Picking a crystal from crystals with the spinel structure by its density

In this example we had 12 crystals with the spinel structure and wanted to find one with a density of 7.861 g/cm³, within 0.200 g/cm³. We calculated the density with r2SCAN in VASP 6.6.1, one candidate at a time.

The mean atomic mass of each candidate was known beforehand and is listed below.

| candidate | mean atomic mass (u) |
|---|---|
| MgSc2Se4 | 61.4 |
| Co2NiTe4 | 98.1 |
| Co2GeO4 | 36.4 |
| Ti2CoO4 | 31.2 |
| MgAl2O4 | 20.3 |
| MgCr2S4 | 36.6 |
| MnAl2O4 | 24.7 |
| Sc2CdS4 | 47.2 |
| Au2MoO4 | 79.1 |
| Al2CdSe4 | 68.9 |
| Sc2ZnSe4 | 67.3 |
| ZnAl2Se4 | 62.2 |

From earlier results we knew that, for crystals with the spinel structure, the density mostly rose with the mean atomic mass. So when we needed a higher density, we looked at candidates with a higher mean atomic mass.

1. The first candidate was ZnAl2Se4, and its density came out as 4.872 g/cm³.
2. The last value was too low, so we looked for a higher mean atomic mass. With 98.1 u, Co2NiTe4 fit, and it gave 7.795 g/cm³.

This was the crystal we had been looking for, so the search stopped here.